Tuning the density of Tl2ICl (Amm2) by biaxial strain in the (001) plane

Calculations with rev-vdW-DF2 in VASP serve to establish the biaxial strain in the (001) plane at which Tl2ICl (Amm2) attains a density of 6.94 g/cm³, within 0.01 g/cm³. The available runs are restricted to the settings -2.4, -1.6, -0.8 and 0 %.

The initial run is made at −1.6 % and gives 6.85 g/cm³. The last value was too low. Because stretching a crystal usually lowers its density, the search continued at −2.4 %, where the value is 6.94 g/cm³. With this result the target of 6.94 g/cm³ is met within the tolerance, and the search ends.